Task: find the biaxial strain in the (001) plane at which the density of In3Sb2As (Imm2) reaches 5.60 g/cm³, within 0.01 g/cm³. Calculations use PBEsol in the unnamed plane-wave code. Calculations are restricted to the settings 0, +0.75, +1.5 and +2.25 %.

The first run, at 0 %, gives 5.67 g/cm³. The result so far is too high, and stretching a crystal usually lowers its density. On that basis the search continues with +0.75 %, which returns 5.63 g/cm³.

Fitting a straight line to the last two results puts the target near +1.31 %. A run at +1.5 %, the nearest available setting, yields 5.60 g/cm³. The search ends here, since the result is close enough to the target. Total: three runs.